**Ir3RuO8 (R-3) and biaxial strain in the (0001) plane: a step-by-step search for a wanted mean nearest-neighbour distance**

Here we search for the biaxial strain in the (0001) plane that brings the mean nearest-neighbour distance of Ir3RuO8 (R-3) to 2.0074 Å, to within 0.0010 Å. Each trial is a calculation with MACE-MPA-0 in MACE 0.3.16. Only -2.4, -1.6, -0.8 and 0 % are available as settings for the runs, and any answer must be chosen from among them.

Our first calculation, at 0 %, yields 2.0246 Å.

Since the result so far is too high and since stretching a crystal usually moves its atoms apart, the sensible next step is -1.6 %. Running it gives 2.0080 Å. That result is close enough to the target, 2.0074 Å, and the search ends after two runs.